The question here is which pressure gives ZrH (P4_2/mmc) a lattice parameter a of 3.1217 Å, within 0.0050 Å. I calculated it with LDA in CP2K. I have 0, 3, 6 and 12 GPa to choose from when setting up runs, and nothing in between.

Starting at 6 GPa, I get 3.0987 Å.

The result so far is too low. Since pressure usually shortens the lattice parameters, I moved to 3 GPa, which gives 3.1248 Å. That is close enough to 3.1217 Å, so I ended the search here.